# Volume per atom of Ti2AlGa (P4/mmm) tuned by biaxial strain in the (001) plane

Aim of this series: the biaxial strain in the (001) plane giving Ti2AlGa (P4/mmm) a volume per atom of 15.77 Å³ within 0.02 Å³, found from runs with PBEsol in VASP. The runs were limited to 0, +0.75, +1.5 and +2.25 %. No other settings were possible.

A first calculation at 0 % gave 15.45 Å³. Result too low. Because stretching a crystal usually gives it more volume, the search moved to +0.75 %, which returned 15.57 Å³.

From a straight line through the last two points, the target lay at about +2.00 %. At +2.25 %, the nearest available setting, the result was 15.76 Å³. That met the target within the tolerance. The search was closed after three runs.